The question was at which biaxial strain in the (001) plane the volume per atom of Ba3Al2Sn2 (Immm) came to 35.0 Å³, within 0.1 Å³. This was answered by PBEsol calculations in GPAW. Settings available for the runs: 0, +0.8, +1.6 and +2.4 %. Nothing in between could be run.

Run 1 was made at 0 % and gave 34.6 Å³.

Since the value was too low and stretching a crystal usually gives it more volume, the setting was moved to +0.8 %. That run gave 35.0 Å³. That met the target within the tolerance. The search was closed after two runs.